# Searching over the pressure for a wanted minimum optical phonon frequency of NbW (Cmmm)

At which pressure does the minimum optical phonon frequency of NbW (Cmmm) reach 169.98 cm⁻¹, within 0.40 cm⁻¹? We answer this with calculations using PBE in SIESTA. Only a fixed set of settings is available. These are 0, 3, 6, 9 and 12 GPa.

We begin with 0 GPa. This gives 161.55 cm⁻¹. The first run used the setting at one end of the range, and its result was too low. Only settings on one side of it are left. The next run uses 6 GPa. It gives 166.63 cm⁻¹. The last two runs give a linear estimate of about 10.0 GPa. The nearest available setting is 9 GPa. There we get 168.76 cm⁻¹. Draw a straight line through the last two results. It meets the target near 10.7 GPa. The closest setting we can use is 12 GPa, which gives 170.11 cm⁻¹. The tolerance is met. The search took four runs in total.